This section locates, by PBE calculations in VASP, the biaxial strain in the (010) plane for which the strain normal to the plane of Cd7Te2Se2S3 (Imm2) equals −0.64 % within 0.09 %. Calculations are available only at -1, -0.5, +0.5 and +1 %.

Starting at +0.5 %, we obtain −0.45 %.

It is known that a crystal that is stretched in a plane usually gets thinner across it. As the result was too high, the search moved to +1 % and obtained −0.88 %.

The target of −0.64 % lies between the results for +0.5 % and +1 %, which are neighbouring settings, but neither is within the tolerance. The closer one is +0.5 %, with −0.45 %. Linear interpolation between the two reaches the target at about +0.72 %.